Reaching a chosen mean nearest-neighbour distance in Rh2O3 (R-3c) by adjusting biaxial strain in the (0001) plane

The question here concerns Rh2O3 (R-3c): what biaxial strain in the (0001) plane brings its mean nearest-neighbour distance to 2.0497 Å, give or take 0.0010 Å? Calculations with PBE, carried out in the unnamed code, provide the answer. The calculations, however, can only be carried out at 0, +1, +2 and +3 %, and at no other settings.

The search opens with a run at +3 %, and the result is 2.0772 Å. The result up to this point is too high. It is known that stretching a crystal usually moves its atoms apart, so the setting has to be shifted accordingly, and with +2 % the calculation gives 2.0675 Å. From the last two points, a straight line hits the target at about +0.2 %. Running at 0 %, as close as the settings allow, yields 2.0498 Å. Since this is within the tolerance, no further runs are needed, and the search ends after three runs.